# Finding the biaxial strain in the plane normal to [111] for a target shortest interatomic distance in Cs2AgBiBr6 (Fm-3m)

For Cs2AgBiBr6 (Fm-3m), the shortest interatomic distance depends on the biaxial strain in the plane normal to [111]. This search finds the biaxial strain in the plane normal to [111] that gives a shortest interatomic distance of 2.747 Å, within 0.001 Å. The calculations are done with PBEsol in the unnamed plane-wave code. Calculations are restricted to the settings -2.5, -1.88, -1.25, -0.63 and 0 %.

The first run is at 0 %. It gives 2.753 Å. The value so far is too high. Since stretching a crystal usually moves its atoms apart, the next setting is taken from the side this points to. That setting is −1.25 %. It gives 2.742 Å. Fitting a straight line to the last two runs gives an estimate of −0.68 %. The run is made at −0.63 %, the nearest available setting. The result is 2.747 Å. The result is close enough to the target. The search finishes after three runs.